Picking one of the crystals of space group R3 by its band gap

This search covers 10 crystals of space group R3. The target is a band gap of 1.18 eV, within 0.10 eV. We run SCAN in GPAW for one candidate at a time. Structure relaxation was a separate step. It used another method, PBE.

We already know the mean atomic mass of all candidates. The table gives it.

| candidate | mean atomic mass (u) |
|---|---|
| Li2TaNbO6 | 38.37 |
| Al2GaInO6 | 33.45 |
| AlGaIn2Se6 | 80.02 |
| Al3GaS6 | 34.30 |
| Sc2GaInO6 | 37.04 |
| AlFeBi2O6 | 59.68 |
| Ga3InO6 | 42.00 |
| Sc2AlGaSe6 | 66.04 |
| GaIn3Se6 | 88.80 |
| ScAlGaInO6 | 35.25 |

We use a trend from earlier results. In crystals of space group R3, a higher mean atomic mass usually comes with a smaller band gap. First we calculate Ga3InO6. Its band gap is 2.39 eV. This is too high. So we pick a crystal with a higher mean atomic mass: AlFeBi2O6, with 59.68 u. It gives 1.81 eV. The linear estimate for the mean atomic mass is about 78.88 u. No crystal left matches it exactly. AlGaIn2Se6 comes closest with 80.02 u and gives 0.00 eV. We draw a straight line through the last two results. It points to a mean atomic mass of about 66.76 u. The closest remaining crystal is Sc2AlGaSe6 (66.04 u). Its result is 1.23 eV. This matches the target of 1.18 eV. The search ends here.